Calculations with PBEsol in VASP 6.6.1 are used to identify, among 10 crystals that contain nickel, a crystal with a density of 10.4 g/cm³, within 0.2 g/cm³. Candidates are taken one at a time. The candidates and their known mean atomic mass are listed below.

```
candidate  structure  mean atomic mass (u)
Ni6Si2C        P-62m                 46.70
Ni3PdSi8        Cmmm                 42.26
MnNi6Sn        Fm-3m                 65.73
Fe2CoNi         P2/m                 57.33
NiPd5Ge3        Amm2                 89.85
LiNi2P2       I4/mmm                 37.25
Ni5Si3          Cmmm                 47.21
GaNi2         P6/mmm                 62.37
Fe5Ni3            C2                 56.91
NbNiGe        P6_3mc                 74.74
```

In selecting candidates, use was made of the observation that crystals that contain nickel with a higher mean atomic mass mostly have a higher density, according to earlier results. Starting with NbNiGe, the calculated value is 8.8 g/cm³. Since the result is too low, NiPd5Ge3 is chosen next for its higher mean atomic mass of 89.85 u. Its calculated value is 10.5 g/cm³. This crystal is therefore the one sought.